We want the mean nearest-neighbour distance of KNaGeF6 (F-43m) to come to 1.9963 Å, give or take 0.0007 Å, by changing the biaxial strain in the (001) plane. Each run is a calculation with PBE in VASP. Only the following settings are available for runs: -1.5, -1, -0.5 and 0 %.

The run at 0 % comes first and gives 2.0105 Å. Our current result is too high. We know that stretching a crystal usually moves its atoms apart, and this tells us to move to -0.5 %. There the value is 2.0059 Å. A straight line through the last two runs reaches the target at about -1.54 %. The nearest available setting is -1.5 %, which gives 1.9966 Å. This result is close enough to the target of 1.9963 Å, and we stop here after three runs.